### Finding the biaxial strain in the (0001) plane that gives MnTe (NiAs type) a chosen mean nearest-neighbour distance

For MnTe (NiAs type), we look for the biaxial strain in the (0001) plane that brings the mean nearest-neighbour distance to 2.780 Å, allowing a tolerance of 0.002 Å. Each run is a PBEsol calculation in GPAW. Keep in mind that runs are possible at 0, +1.2, +2.4 and +3.6 % and at no other settings.

A first run at +3.6 % gives a value of 2.811 Å. The result is too high. Physics helps with the next choice here: stretching a crystal usually moves its atoms apart. Following this, we move to +1.2 %, which gives 2.781 Å. With this, the target of 2.780 Å is met within the tolerance, and we stop.